For InP (wurtzite), a mean nearest-neighbour distance of 2.547 Å is wanted, within 0.001 Å. The strain along [0001] under uniaxial stress that gives it is found from PBEsol calculations in GPAW. The runs are limited to 0, +1.5, +3 and +4.5 %.

First, +4.5 % is tried. It gives 2.551 Å.

The present value is too high. The side to search is set by a known relation: stretching a crystal usually moves its atoms apart. Accordingly +3 % is used. It yields 2.547 Å. This is within the tolerance, and the search ends.